One candidate at a time, the minimum direct gap of 10 crystals of space group Pmn2_1 is calculated with PBEsol in VASP until one lies within 0.080 eV of 0.950 eV. Listed below is the formation energy of every candidate, as obtained in earlier calculations.

| candidate | formation energy (eV/atom) |
|---|---|
| LiSbBr2F2 | -1.76 |
| LiBiTeSe | -0.54 |
| RuTeSe | -0.39 |
| TaNbO5 | -2.83 |
| ScTaO4 | -3.16 |
| CdSeO4 | -0.90 |
| BaCaH4 | -0.53 |
| AlGaS3 | -0.75 |
| Zn2TeSe | -0.51 |
| OsSnS | -0.23 |

Earlier results for crystals of space group Pmn2_1 show that those with a higher formation energy mostly have a smaller minimum direct gap, and this guides the choice.

The search opens with CdSeO4, which gives 2.198 eV. Since the result is above the target, the next candidate has a higher formation energy. The choice is OsSnS (-0.23 eV/atom), which gives 0.915 eV. This crystal is the one the search was looking for, found after two runs.